I am searching for the biaxial strain in the (0001) plane that brings the volume per atom of YSc3InN5 (R3m) to 12.63 Å³, within 0.04 Å³. Each run is a PBEsol calculation in VASP. The settings open to me are 0, +1.2, +2.4 and +3.6 %, and nothing else.

At 0 % the result is 12.07 Å³. The current value is too low, and stretching a crystal usually gives it more volume. That points me to +2.4 %, which came out at 12.50 Å³. By a straight line through the last two results, the target lies at about +3.1 %. I ran the nearest setting, +3.6 %, and got 12.72 Å³. The search ends here. 12.63 Å³ lies between what +2.4 % and +3.6 % give, and there is nothing available between them. Both results are outside tolerance. Closest: +3.6 %, 12.72 Å³. Linear estimate for the target: about +3.1 %.